### Target maximum zone-centre phonon frequency without LO shift in crystals of space group Cm: a candidate search

The question is which of 11 crystals of space group Cm has a maximum zone-centre phonon frequency without LO shift of 681.3 cm⁻¹, within 20.0 cm⁻¹. The maximum zone-centre phonon frequency without LO shift is calculated for one candidate at a time with MACE-MPA-0 in MACE. For each candidate, the mean atomic mass is already available:

```
candidate   mean atomic mass (u)
YSc2Ga3N6                   39.3
Ba3Ti2SnO9                  51.4
Ta3Nb2C5                    78.9
Sn2Pb3Se4S                 120.7
Y2Sc3Al3N8                  31.6
NiSnBi2O6                   69.1
TaSi5SnC5                   41.7
MgZr2ZnO6                   36.8
VFe5Ge2Sn2                  71.3
Si4Ge7Sn                    61.6
Co5Ru3Si8                   51.4
```

Previous results on crystals of space group Cm were used as a guide. For these, a higher mean atomic mass has mostly been accompanied by a lower maximum zone-centre phonon frequency without LO shift.

Starting with VFe5Ge2Sn2, a value of 215.2 cm⁻¹ is found. Too low a value is obtained, so the search moves to a lower mean atomic mass. Y2Sc3Al3N8, at 31.6 u, gives 680.0 cm⁻¹. The search therefore stops here, since this is the crystal that was sought.